## Finding the share of P replaced by As for a set Poisson's ratio in SnP (rock salt)

This entry finds the share of P replaced by As at which the Poisson's ratio of SnP (rock salt) reaches 0.278, within 0.002. Calculations with PET-OMAD-S in UPET supply each value. Only the settings 0, 25, 50, 75 and 100 % are available for this search.

The first run, at 100 %, gives 0.314. The first result, from a setting at the end of the range, lies above the target. The remaining settings all lie on one side, and the search picks 75 % from them. This run returns 0.304. A straight line through the last two runs reaches the target at about 10 %. The nearest available setting is 0 %, and it gives 0.266. By a linear estimate from the last two runs, the target lies at about 24 %. At the nearest setting, 25 %, the result is 0.277. The value falls within the tolerance of the target, which ends the search.